The question addressed is at which biaxial strain in the (001) plane the effective electron mass of Si4GeSnN8 (Pm) comes to 1.483 mₑ, within 0.004 mₑ. It is answered with GFN1-xTB calculations in tblite. No settings other than -1.5, 0, +1.5 and +3 % can be used for runs.

A first run is made at +1.5 % and gives 1.411 mₑ.

This is too low, and one run does not show which way to go, so a second run is made at 0 %. It gives 1.485 mₑ.

The result is close enough to 1.483 mₑ, so the search is ended. In total, two runs were made.

For exactly 1.483 mₑ, interpolation between the runs indicates a setting of about +0.04 %.